Control of mean nearest-neighbour distance in Si3N4 (P6_3/m) by biaxial strain in the (0001) plane

We seek the biaxial strain in the (0001) plane for which the calculated mean nearest-neighbour distance of Si3N4 (P6_3/m) equals 1.712 Å within 0.002 Å. All runs use PBEsol in the unnamed plane-wave code. Only the settings -2.4, -1.6, -0.8 and 0 % can be computed.

The first run, at -2.4 %, gives 1.709 Å. The value so far is too low. Since stretching a crystal usually moves its atoms apart, the next setting is -1.6 %, which gives 1.718 Å. No setting meets the target. The target of 1.712 Å lies between the results for -2.4 % and -1.6 %, which are neighbouring settings, but neither result is within the tolerance. The closest is -2.4 %, with 1.709 Å. A straight line between the two results reaches 1.712 Å at about -2.13 %.